The aim here is to find the strain along [100] under uniaxial stress at which Si5C3 (Pm) has a mean nearest-neighbour distance of 1.8550 Å, within 0.0004 Å. The calculations use rev-vdW-DF2 in CP2K. The available runs cover -1, 0, +1 and +2 %, and nothing in between or beyond.

At 0 %, the first result is 1.8496 Å.

The value so far is too low. Since stretching a crystal usually moves its atoms apart, the next setting to try is +2 %, which gives 1.8549 Å. This is close enough to the target of 1.8550 Å, and the search ends after two runs.